To find a crystal with an elastic constant C33 of 151.95 GPa, within 8.00 GPa, among 12 crystals of two elements, we calculate the elastic constant C33 of the candidates one by one, with WC in GPAW 26.7.0. Earlier calculations give the mean nearest-neighbour distance of each candidate, as listed below.

| candidate | structure | mean nearest-neighbour distance (Å) |
|---|---|---|
| CdTe | wurtzite | 2.8030 |
| AlAs | wurtzite | 2.4582 |
| BP | wurtzite | 1.9538 |
| NbP | I4_1md | 2.5212 |
| InAs | wurtzite | 2.6306 |
| AlP | wurtzite | 2.3676 |
| NbAs | I4_1md | 2.6067 |
| Si3Ge | P-4m2 | 2.3704 |
| MgTe | wurtzite | 2.7862 |
| GaP | wurtzite | 2.3714 |
| HgTe | wurtzite | 2.8220 |
| BeTe | wurtzite | 2.4281 |

We are guided by earlier results for crystals of two elements, in which those with a larger mean nearest-neighbour distance mostly show a lower elastic constant C33.

The search begins with GaP, whose elastic constant C33 turns out to be 185.74 GPa. Since the value is too high, we pick a candidate with a larger mean nearest-neighbour distance. That is AlAs, at 2.4582 Å, which yields 147.45 GPa. This crystal satisfies the requirement, and we can stop after two runs.